# Which of the crystals of four elements has the wanted density

There are 11 crystals of four elements to choose from. We want one with a density of 8.75 g/cm³, give or take 0.20 g/cm³. We calculate one candidate at a time with PBE in GPAW. We already know the mean atomic mass for all candidates. The table shows these values.

| candidate | mean atomic mass (u) |
|---|---|
| Zr2HfGeO8 (Imm2) | 46.8 |
| Zn4TeSeO2 (P-42m) | 62.5 |
| HfTi3Si6Ge2 (P2) | 53.0 |
| K2Ge2CS (P3m1) | 44.6 |
| NaSr2CBr (P4mm) | 58.0 |
| Ni2Pt2Si3Ge (Pm) | 83.1 |
| TiSi4GeN8 (I-4) | 24.6 |
| Sr2Y2P2C (P-6m2) | 61.0 |
| Y2MgP2Br2 (R3m) | 60.6 |
| Ni3PtSi2Ge2 (P4mm) | 71.6 |
| HfCo2MoSi2 (Pmn2_1) | 74.7 |

The choice was guided by earlier results for crystals of four elements. In that group, those with a higher mean atomic mass mostly have a higher density.

First we calculate HfCo2MoSi2. It gives 9.17 g/cm³. The value is too high, so the next crystal needs a lower mean atomic mass. We try Ni3PtSi2Ge2 (71.6 u) and get 8.87 g/cm³. This is within the tolerance. So this crystal is the one, found after two runs.